# Matching a required transverse speed of sound within crystals that contain mercury

This search targets a transverse speed of sound of 2.1 km/s, within 0.1 km/s, among 11 crystals that contain mercury. Each candidate is calculated separately with Stillinger-Weber in LAMMPS. Previous calculations provide the following values of mean nearest-neighbour distance for the candidates:

| candidate | mean nearest-neighbour distance (Å) |
|---|---|
| Zn2HgSeS2 (P3m1) | 2.41 |
| Cd4HgTe3Se2 (Imm2) | 2.72 |
| CdHg2Te3 (P3m1) | 2.80 |
| Hg3Te2S (P3m1) | 2.66 |
| ZnCd2HgTe4 (P-4m2) | 2.75 |
| HgCdSe2 (R3m) | 2.62 |
| ZnHg3Te2SeS (Cm) | 2.57 |
| Hg4Se3S (Cm) | 2.59 |
| Zn2CdHgS4 (P3m1) | 2.39 |
| Hg6Se5S (P3m1) | 2.61 |
| Zn2Hg2SeS3 (R3m) | 2.41 |

Among crystals that contain mercury, previous calculations indicate that those with a larger mean nearest-neighbour distance tend to have a lower transverse speed of sound. The search uses this trend.

The search begins with Zn2CdHgS4. Its calculated transverse speed of sound is 2.5 km/s.

Since the value lies above the target, we choose ZnHg3Te2SeS, a crystal with a larger mean nearest-neighbour distance (2.57 Å). It returns 1.5 km/s.

The result falls short of the target. We turn to Zn2HgSeS2, whose mean nearest-neighbour distance is smaller at 2.41 Å, and obtain 2.1 km/s.

No further candidates need to be examined, since this crystal meets the tolerance.